Identifying a crystal with the required work function from among films that contain cadmium

Which of 15 films that contain cadmium has a work function of 3.44 eV, within 0.07 eV? Candidates are calculated one by one, using PBEsol in VASP 6.6.1. For each candidate, the mean nearest-neighbour distance from previous calculations is tabulated below.

\begin{tabular}{lrrr}
\hline
candidate & crystal structure & film & mean nearest-neighbour distance (Å) \\
\hline
Mg3Zn2Cd(001) & – & 14 Å, Cd at the surface & 2.76 \\
LiCdAg2(110) & Heusler & 9.1 Å & 2.77 \\
MgZnCdO3(100) & P2\_1/m & 16.4 Å & 2.10 \\
CaCd3(111) & – & 13 Å, Ca at the surface & 3.13 \\
ZnCdNiSn(11-20) & P3m1 & 8.4 Å & 2.47 \\
Al2Cd(100) & Immm & 7.2 Å & 2.77 \\
CdAuSn8(010) & C222 & 5.9 Å & 2.82 \\
CdAuSn2(10-10) & P-3m1 & 15.6 Å & 2.79 \\
Ca2CdHg(110) & – & 10 Å, Cd at the surface & 3.17 \\
CdCoIrSi(110) & P4mm & 8.0 Å & 2.44 \\
Mg10Zn3Cd2O15(100) & – & 13 Å, Cd at the surface & 2.07 \\
CaCdAu2(110) & Heusler & 9.7 Å & 2.90 \\
MgInCd(010) & – & 9 Å, Cd at the surface & 3.10 \\
CaCd(110) & CsCl type & 16.0 Å & 3.22 \\
Mn3Cd2S5(001) & – & 12 Å, Cd at the surface & 2.46 \\
\hline
\end{tabular}

Past results for films that contain cadmium suggest that a larger mean nearest-neighbour distance mostly means a smaller work function, and this is used to guide the search.

1. The first calculation, for MgZnCdO3(100), yields 5.05 eV.
2. Since the value is too high, the search moves to a larger mean nearest-neighbour distance and takes CaCdAu2(110) (2.90 Å), which yields 3.42 eV.

That identifies the crystal sought. The search is complete after two runs.